Using PET-OMAD-S in UPET 0.3.1, we calculate the mean nearest-neighbour distance of 13 crystals of space group P2, one at a time, until we find one at 2.446 Å within 0.030 Å. The following table gives the known mean atomic mass for every candidate.

```
candidate     mean atomic mass (u)
Zn2Cd2TeSe2S                 84.15
ZrTaWSi6                     69.39
LiAlW2O8                     44.13
ZnCd5SeS5                    72.23
WMoSi4                       65.36
ZrTaNbSi6                    59.29
TaNbIn2O8                    52.62
ZrTaWMoSi8                   64.72
Ge2Sb                        89.01
Ta3Mo3CN5                    76.06
HfTi3O8                      37.51
Ti3WSi5Ge3                   57.15
AgAu2PdSn16                 125.38
```

Among crystals of space group P2, a higher mean atomic mass usually goes with a larger mean nearest-neighbour distance, according to earlier results. This helps us decide which candidate to try next. First up is LiAlW2O8. Its mean nearest-neighbour distance is 1.860 Å. The result is below the target. We therefore move to a higher mean atomic mass and try Zn2Cd2TeSe2S (84.15 u), which gives 2.468 Å. This crystal matches the target of 2.446 Å, so the search ends after two runs.